Choosing the share of O replaced by S for a target formation energy in CsAlO2 (Fd-3m)

Our goal here: a formation energy of -2.502 eV/atom for CsAlO2 (Fd-3m), within 0.070 eV/atom, by choosing the right share of O replaced by S. All runs are done with PBE in ABINIT 10.8.3. The available settings are 0, 25, 50, 75 and 100 %. Nothing in between can be computed.

Starting at 100 %, we obtain -1.093 eV/atom. The first run used the setting at one end of the range, and its result was already too high. That leaves only the settings on one side, so the next run uses 50 %, which gives -1.857 eV/atom.

Fitting a straight line to the last two points gives about 8 %. The closest setting we can use is 0 %, with a result of -2.485 eV/atom. That is close enough to -2.502 eV/atom, and the search ends after three runs.

Below is the full list of runs, kept in the order in which they were made.

```
share replaced (%),formation energy (eV/atom)
100,-1.093
50,-1.857
0,-2.485
```